# Adjusting strain along [111] under uniaxial stress to reach a chosen mean nearest-neighbour distance in In2O3 (Ia-3)

The question is at which strain along [111] under uniaxial stress the mean nearest-neighbour distance of In2O3 (Ia-3) comes to 2.163 Å, within 0.001 Å. The runs use SevenNet-0 in SevenNet. Runs are possible only at -2.25, -1.5, -0.75 and 0 %.

The search starts at 0 %. The result is 2.170 Å.

The value so far is too high. Since stretching a crystal usually moves its atoms apart, the next setting is -1.5 %. It gives 2.163 Å.

This is close enough. The search stops.